Calculations with PBEsol in VASP were run to find the strain along [11-20] under uniaxial stress that brings the density of MgZnGe2O6 (R3) to 5.600 g/cm³, within 0.005 g/cm³. Only the following settings are available for the runs: -2.4, -1.2, 0, +1.2 and +2.4 %.

A first run at 0 % results in 5.571 g/cm³. Because stretching a crystal usually lowers its density, a value that is too low calls for a move toward -1.2 %. The run there gives 5.597 g/cm³. Since the result falls within the tolerance of the target, the search ends.